# Finding the pressure that gives BaSnO3 (cubic perovskite) a chosen minimum direct gap

Using PBE in the unnamed code, we look for the pressure that gives BaSnO3 (cubic perovskite) a minimum direct gap of 0.93 eV, within 0.02 eV. Only a discrete set of settings can be examined here, namely -2, -1, 0, 0.3, 0.7, 1.5, 3, 5, 7.5 and 10 GPa.

At 5 GPa, the starting point, the result is 1.38 eV. This is too high, and a single run does not tell us in which direction to move, so a second run is made at 10 GPa. It gives 1.74 eV. Drawing a straight line through the last two results, we expect the target at about -1.25 GPa. The closest setting we can use is -1 GPa. It gives 0.88 eV. A linear estimate from the last two runs places the target near -0.36 GPa. We take the nearest available setting, 0 GPa, and obtain 0.97 eV. The available settings do not allow the target of 0.93 eV to be met within the tolerance. The two neighbouring settings -1 GPa and 0 GPa bracket it, and 0 GPa comes nearer, with 0.97 eV. A straight line between their results meets the target at about -0.44 GPa.